The search varies the strain along [1-100] under uniaxial stress until the transverse strain of Cr2GaC (P6_3/mmc) matches -0.675 % within 0.070 %, using PBEsol in GPAW 26.7.0. Runs are possible at -3, -1.5, +1.5 and +3 % only.

A first run at -3 % returns 0.725 %. The current value is too high. It is known that a crystal that is stretched in one direction usually shrinks across it. This points the search to +1.5 %, and the run there gives -0.345 %. By a linear estimate from the last two runs, the target lies at about +2.9 %. At the nearest setting, +3 %, the result is -0.684 %. The value falls within the tolerance of the target, which ends the search.